Using LDA in CP2K 2026.2, we seek the pressure for which the lattice parameter a of Co2PF (R-3m) comes to 2.6373 Å, allowing a tolerance of 0.0020 Å. Runs were possible at 0, 2, 4 and 6 GPa and at no other settings, which limits the question to these points.

The search opens with a run at 0 GPa, which gives 2.6599 Å. The value so far was too high. Because pressure usually shortens the lattice parameters, the next run used 2 GPa, which gave 2.6485 Å. A linear estimate from the last two runs points to about 4.0 GPa, so we run at 4 GPa, the closest available setting, and obtain 2.6375 Å. This lies within the tolerance, so the search ends here.